This search looks for the pressure at which the volume per atom of Sc2BeP2S (P-6m2) equals 19.8 Å³, with a tolerance of 0.1 Å³. The calculations are done with r2SCAN in VASP. Calculations are available only at 0, 1.5, 3 and 6 GPa.

A first calculation at 0 GPa yields 21.3 Å³. It is established that pressure lowers the volume per atom. With the value so far too high, the search continues at 3 GPa. The result is 20.5 Å³.

The last two runs, joined by a straight line, meet the target near 5.6 GPa. Of the available settings, 6 GPa is closest. It gives 19.8 Å³. This is within the tolerance, and the search ends.